The volume per atom of ZrTiCN (P4/mmm) depends on the strain along [100] under uniaxial stress. The aim is a value of 11.23 Å³, within 0.02 Å³. The runs use PBEsol in Quantum ESPRESSO 7.5. Calculations are available only at -1.5, 0, +1.5 and +3 %.

Run 1 is at 0 % and gives 11.10 Å³. A result that is too low calls for a change of setting. The change is chosen because stretching a crystal usually gives it more volume. +1.5 % is taken next. It yields 11.19 Å³.

The value moved toward the target but did not reach it. A run further on, at +3 %, gives 11.29 Å³. The search ends without a match. The results for the adjacent settings +1.5 % and +3 % bracket the target of 11.23 Å³. Both miss the tolerance. The nearer result is 11.19 Å³, from +1.5 %. A straight line between them crosses the target at about +2.1 %.